**Candidate search for a specified minimum direct gap among crystals of four elements**

Calculations with LDA in GPAW were run on one candidate at a time to find which of 8 crystals of four elements had a minimum direct gap of 2.6 eV, within 0.1 eV. Before these calculations, the structures had been relaxed with PBEsol. The candidates and their known mean atomic mass were as follows.

| candidate | structure | mean atomic mass (u) |
|---|---|---|
| Ba2TiSnO6 | Fm-3m | 53.72 |
| Ge4Sn2Te3Se3 | Cm | 95.64 |
| Ba2ZrTiO6 | Fm-3m | 50.97 |
| Ti2SnPb3O9 | Pm | 65.34 |
| Y2GaInO6 | P-6m2 | 45.83 |
| Ge3Sn2Te4Se | Cm | 104.47 |
| Ba2HfTiO6 | Pmm2 | 59.70 |
| BaSrPI | R3m | 95.71 |

Among crystals of four elements, a higher mean atomic mass had mostly gone with a smaller minimum direct gap in earlier results, and the choice was guided by this.

Starting with Ba2ZrTiO6, the result was 2.3 eV. The result was below the target, so the next candidate had a lower mean atomic mass. This was Y2GaInO6 (45.83 u), which gave 2.6 eV. With a result within the tolerance around the target of 2.6 eV, this crystal was taken as the match after two runs.